# Finding the pressure that gives Cs2BaZrS4 (P-3m1) a prescribed lattice parameter c

For Cs2BaZrS4 (P-3m1), the lattice parameter c depends on the pressure. The aim is to find the setting that gives 16.745 Å within a tolerance of 0.020 Å, and PBE calculations in VASP 6.6.1 are used for this. The settings at which a calculation may be performed are restricted to 0, 0.5, 1 and 2 GPa.

The search is begun at 0 GPa, where 17.069 Å is found. The next setting is fixed by the observation that pressure usually shortens the lattice parameters. As the present value is too high, the run is made at 1 GPa. It gives 16.883 Å.

A straight line through the last two runs reaches the target at about 1.74 GPa. The nearest available setting is 2 GPa, which gives 16.756 Å. Since this lies within the tolerance, no further run is needed.

In the table that follows, the runs are reproduced in the sequence in which they were carried out.

```
pressure (GPa),c (Å)
0,17.069
1,16.883
2,16.756
```